# Screening crystals of space group P2/m for a target formation energy

The task in this entry is to find, among 12 crystals of space group P2/m, one whose formation energy is -0.6254 eV/atom within 0.1000 eV/atom. Each candidate is calculated separately with r2SCAN in VASP.

Each candidate's mean atomic mass is given below. These values are known before the search starts.

\begin{tabular}{lr}
\hline
candidate & mean atomic mass (u) \\
\hline
TaNb2P3 & 76.61 \\
TiNbV2O8 & 30.89 \\
Pb3TeSe2 & 151.19 \\
Hg6Te5Se & 160.04 \\
Y6ScBN8 & 43.83 \\
PtSnSe4 & 104.95 \\
NbCuBr2F & 67.05 \\
CsKPtC2 & 78.22 \\
TiNbMo4 & 87.43 \\
WTeO6 & 50.93 \\
SrZn2N2 & 49.28 \\
LaYCu2O4 & 52.36 \\
\hline
\end{tabular}

The choice is guided by a trend seen earlier for crystals of space group P2/m. Where the mean atomic mass is higher, the formation energy is mostly higher as well.

Beginning with CsKPtC2, I get -0.2016 eV/atom.

Too high. I therefore pick NbCuBr2F, whose mean atomic mass is lower at 67.05 u, and obtain -0.8675 eV/atom.

On a straight line through the last two results the target lies at a mean atomic mass of about 71.11 u, so I go to TaNb2P3, which comes nearest among the rest at 76.61 u. It yields -0.6407 eV/atom.

This crystal fits -0.6254 eV/atom, and it ends the search after three runs.